Which pressure gives Hf (hcp) the wanted volume per atom

Using CP2K with PBE, runs for Hf (hcp) at different values of pressure are made until the volume per atom comes within 0.060 Å³ of 22.288 Å³. We can run at 0, 1.5, 3, 4.5 and 6 GPa, with nothing in between.

The search starts at 0 GPa, which gives 22.624 Å³. Because pressure lowers the volume per atom, a value that is too high means stepping toward 3 GPa. Result: 22.028 Å³. Fitting a straight line to the last pair of runs points to about 1.7 GPa. At 1.5 GPa, the nearest setting on offer, the result is 22.318 Å³. This meets the tolerance. Search finished.

All runs described above are listed below in the order they were made.

```
pressure (GPa)  volume per atom (Å³)
0                             22.624
3                             22.028
1.5                           22.318
```